This entry records a search for the biaxial strain in the (0001) plane at which Li3P (P6_3/mmc) attains a density of 1.499 g/cm³ to within 0.006 g/cm³, using PET-OMat-S in UPET. Calculations for this entry are available only at -2, -1, 0, +1 and +2 %.

A first calculation at −2 % returns 1.531 g/cm³.
Given that stretching a crystal usually lowers its density, a result that is too high calls for a move toward 0 %. The run there gives 1.472 g/cm³.
Taking a straight line through the previous two runs, the target falls at about −0.9 %, and the closest setting that can be used, −1 %, produces 1.501 g/cm³.
The value is close enough to the target of 1.499 g/cm³, which ends the search after three runs.